### Search for a target elastic constant C12 among crystals of two elements

Which of 9 crystals of two elements has an elastic constant C12 of 117 GPa, within 5 GPa? To answer this, the elastic constant C12 is computed with GAM, using VASP, for one candidate at a time.

Earlier calculations give the mean nearest-neighbour distance of each candidate, as listed in the following table.

```
candidate	structure	mean nearest-neighbour distance (Å)
SnO2	I-42d	1.9644
GeO2	I-42d	1.7549
GaP	rock salt	2.5751
ScP	rock salt	2.6445
CO2	I-42d	1.3910
TiP	rock salt	2.4467
VIr	P4/mmm	2.6649
PdSi2	fluorite	2.4710
HfIr	P4/mmm	2.8449
```

For crystals of two elements, earlier results show a general trend: where the mean nearest-neighbour distance is larger, the elastic constant C12 is mostly higher. This trend guides the choice.

The calculation for CO2, the first candidate, gives -20 GPa. The result lies below the target, so the search turns to GaP, whose mean nearest-neighbour distance of 2.5751 Å is larger. Its calculated value is 46 GPa. The value falls short of the target. The next choice is HfIr, which has a larger mean nearest-neighbour distance of 2.8449 Å, and the calculation gives 114 GPa. This crystal meets the target of 117 GPa within the tolerance, and the search ends after three runs.